Here we search among 14 crystals that contain indium for a crystal with an elastic constant C12 of 130.05 GPa, give or take 4.00 GPa. Each candidate is calculated separately with SevenNet-l3i5 in SevenNet 0.13.0. Earlier calculations have already provided the volume per atom for every candidate, as shown in the table below.

```
candidate      structure  volume per atom (Å³)
In2Cu9Au            P3m1                14.430
ScInO3               R3c                12.604
AlInCu2Se4         P-3m1                24.776
In6SbAs2P3         P-4m2                29.131
GaInCdSe4            I-4                28.562
Al2InSb2As          P3m1                30.124
AlGa2In2P5           R3m                22.938
Zn2AlInP2S2          R3m                22.077
InNi3             I4/mmm                13.000
Sc3InC             Pm-3m                18.935
InIrO4            I4_1md                12.207
InP          zinc blende                26.395
GaInCu2O5       P6_3/mmc                12.021
GaIn2AsN4            I-4                14.377
```

A helpful pattern comes from earlier results for crystals that contain indium: when the volume per atom is larger, the elastic constant C12 is mostly lower. We use this to decide where to look. To get started, we calculate GaIn2AsN4 and obtain 114.39 GPa. To bring the value up toward the target, we pick a crystal with a smaller volume per atom, namely InIrO4 with 12.207 Å³. It yields 53.63 GPa. For InIrO4 the rule of thumb fails, since the value moved away from the target. We keep in mind that the volume per atom is not all that counts and continue. To bring the value up toward the target, we pick a crystal with a smaller volume per atom, namely GaInCu2O5 with 12.021 Å³. It yields 130.88 GPa. Since this result falls within the tolerance, we have found the crystal that matches 130.05 GPa, after three runs.